Using LDA (VWN) in FLEUR MaX-R8.1, runs at several settings of pressure are made until the band gap of NaCoO2 (R-3m) lies within 0.01 eV of 0.70 eV. All structures come from an earlier relaxation with PBE, a different method. The setting must be one of 0, 5, 10, 15 and 20 GPa, as no other runs are possible.

To begin, 10 GPa is tried, giving 0.79 eV. That is too high, and one run alone does not show which way to go, so a second run is made at 15 GPa. It gives 0.84 eV. Next comes 0 GPa, the available setting nearest to 1.0 GPa, where a straight line through the last two runs reaches the target. It gives 0.68 eV. Between 0 GPa and 10 GPa the result crosses the target, so the next run is at 5 GPa. It gives 0.74 eV. Neither 0 GPa nor 5 GPa gives a result within the tolerance, although the target of 0.70 eV lies between them and no setting exists in between. The nearer one is 0 GPa, which gives 0.68 eV. Interpolating linearly, the target would be reached at about 1.7 GPa.